### Tuning the minimum direct gap of TiO2 (I4_1/amd) by biaxial strain in the (001) plane

The biaxial strain in the (001) plane giving a minimum direct gap of 4.14 eV ± 0.02 eV for TiO2 (I4_1/amd) is sought. Runs are made with G0W0@PBE in VASP. Prior to these calculations, all structures had been relaxed with PBEsol. Runs are possible only at the following settings: -3, -2, -1 and 0 %.

The search begins at 0 %, which gives 3.94 eV. −1 % was chosen next, because the first run, made at one end of the range, had given a value that was too low and left settings on only one side. It gave 4.05 eV.

A straight line through the last two runs reaches the target at about −1.8 %. The nearest available setting, −2 %, gives 4.15 eV. This falls within the tolerance, so no further settings were tried.